Crystals of space group R3m that contain oxygen screened by static permittivity

Among 9 crystals of space group R3m that contain oxygen, a crystal with a static permittivity of 7.62, within 1.00, was sought. Candidates were calculated one after another with r2SCAN in the unnamed code.

Values of the minimum direct gap, taken from earlier calculations, were available for all candidates and are listed below.

| candidate | minimum direct gap (eV) |
|---|---|
| CsKNb2O6 | 3.26 |
| KBrO3 | 4.20 |
| Rb2IBrO6 | 3.81 |
| ZrSnO3 | 3.20 |
| LiHO | 5.59 |
| BaTiO3 | 3.24 |
| KClO3 | 5.53 |
| PbTiO3 | 2.73 |
| RbKNb2O6 | 2.90 |

Earlier results for crystals of space group R3m that contain oxygen had shown that those with a larger minimum direct gap mostly had a lower static permittivity. This guided the choice of candidates.

1. Calculation began with ZrSnO3, whose static permittivity came out at 22.73.
2. Since the value was above the target, the search moved to a larger minimum direct gap with CsKNb2O6, at 3.26 eV, which gave 16.47.
3. This was too high, so a crystal with a larger minimum direct gap came next: Rb2IBrO6, with 3.81 eV. It gave 6.67.

This crystal was the one sought, and no further candidates were examined.